We run VASP with PBE at several values of the strain along [010] under uniaxial stress until the volume per atom of ScInSi2O7 (C2) lies within 0.01 Å³ of 12.26 Å³. The setup permits runs at 0, +1, +2 and +3 %. No intermediate or further settings enter the calculation.

We start at 0 % and obtain 12.14 Å³.
The current value is too low. Since stretching a crystal usually gives it more volume, the search moves to +1 %, which gives 12.18 Å³.
Drawing a straight line through the last two results, we expect the target at about +3.0 %. The run at +3 %, the nearest setting, yields 12.26 Å³.
This lies within the tolerance, and the search ends after three runs.